**Search for a given electron affinity among films that contain mercury**

This entry seeks, among 10 films that contain mercury, one with an electron affinity of 4.28 eV, within 0.05 eV. The electron affinity is calculated for one candidate at a time with LDA in GPAW. All structures were first relaxed with PBE. Each candidate's band gap, taken from earlier calculations, is shown in the following table.

```
candidate         crystal structure                    film  band gap (eV)
TiHgN2(11-20)                  P3m1                   3.4 Å           1.59
CdHgAsI(11-20)                  R3m                   9.2 Å           1.07
CdHgSeS(11-20)                  R3m                   8.6 Å           0.90
Zn2Hg3Te4Se(010)                 Cm                   4.5 Å           1.63
HgZnTe2(11-20)                  R3m                  11.3 Å           0.73
Hg3TeSe2(110)                     –  7 Å, Se at the surface           0.48
Cd2HgTe3(100)                 I-4m2                   9.4 Å           0.97
CdHgS2(11-20)                     –   8 Å, S at the surface           1.04
ZnCdHgTe3(010)                 Imm2                   6.9 Å           1.05
CdHg2S3(11-20)                 P3m1                   6.3 Å           1.03
```

In earlier results for films that contain mercury, crystals whose band gap is larger mostly had a smaller electron affinity. The search follows this rule within the family. The first candidate is Hg3TeSe2(110), with an electron affinity of 5.11 eV. Since the result exceeds the target, Cd2HgTe3(100) follows, its band gap being larger at 0.97 eV. The result is 4.40 eV. Linear estimate: a band gap near 1.05 eV. The closest remaining candidate is ZnCdHgTe3(010), at 1.05 eV, with a result of 4.30 eV. This crystal matches the target of 4.28 eV and is the one that was looked for. The search ends after three runs.